Calculations with PBEsol, run in GPAW 26.7.0, are used here to find which of 11 crystals of three elements has a mean nearest-neighbour distance of 2.2809 Å, within a tolerance of 0.0300 Å, testing one candidate at a time.

The mean atomic mass needs no new calculation, since it is known for every candidate. Here it is.

| candidate | structure | mean atomic mass (u) |
|---|---|---|
| TiVSi2 | Immm | 38.7 |
| InAuSb2 | P-4m2 | 138.8 |
| YAuSe2 | P3m1 | 111.0 |
| Cd3SeS2 | I4/mmm | 80.1 |
| RbK5Cl6 | C2/m | 41.1 |
| SrZrO3 | cubic perovskite | 45.4 |
| ZrTi3O8 | P2/m | 30.2 |
| Al5GaN6 | P31m | 24.1 |
| PdSeS | P2_12_12_1 | 72.5 |
| GaFe3C | Pm-3m | 49.9 |
| FeCo6Pt | P4/mmm | 75.6 |

Earlier results for crystals of three elements show that those with a higher mean atomic mass mostly have a larger mean nearest-neighbour distance as well. This trend guides the choice among the candidates.

The first candidate is Al5GaN6, whose mean nearest-neighbour distance comes out at 1.9015 Å. Since the value falls short, the search moves to GaFe3C, whose mean atomic mass of 49.9 u is higher. It gives 2.0221 Å. A linear estimate from the two latest results suggests a mean atomic mass of roughly 105.3 u. Among those not yet tried, YAuSe2 is nearest, with 111.0 u. Its result is 2.6740 Å. A straight line through the last two results puts the target at a mean atomic mass of about 74.2 u. Of the candidates left, FeCo6Pt comes nearest (75.6 u), and it gives 2.4859 Å. The last result lies above the target, which calls for a lower mean atomic mass. The candidate PdSeS, at 72.5 u, yields 2.2797 Å. This result is within the tolerance, and so this crystal is the answer to the search.